### The pressure at which Ga5InAs3P3 (P3m1) reaches a target density

At which pressure does the density of Ga5InAs3P3 (P3m1) come to 4.962 g/cm³, within 0.010 g/cm³? We determine this with r2SCAN in GPAW. The available settings are 0, 1.5, 3 and 4.5 GPa, and no others.

The first run, at 0 GPa, gives 4.795 g/cm³. The current result is too low. It is known that pressure raises the density. The search accordingly steps to 3 GPa, where the value becomes 4.968 g/cm³. The value falls within the tolerance, and the search concludes here.